Here the target is an electron affinity of 1.18 eV, within 0.06 eV. There are 8 single layers to choose from. We work through them one at a time with r2SCAN in VASP 6.6.1. Before these calculations, each crystal structure had been relaxed with PBEsol. From earlier calculations we have the band gap of all candidates. The table lists them.

```
candidate   band gap (eV)
Bi4Te3S3              0.7
KI                    4.9
BiSbI6                2.6
VSeS                  0.5
BiSbCl6               3.2
BiSbBr6               2.9
AlBP2                 1.9
Na2ReI3Br3            1.7
```

Earlier work on single layers helps here. In those crystals, the electron affinity mostly falls as the band gap rises. So we pick candidates accordingly.

1. Our first choice is BiSbCl6. The calculation gives 4.14 eV.
2. That is too high. So we pick a crystal with a larger band gap: KI, whose band gap is 4.9 eV. It gives 1.19 eV.

So this crystal is the one sought. We stop here.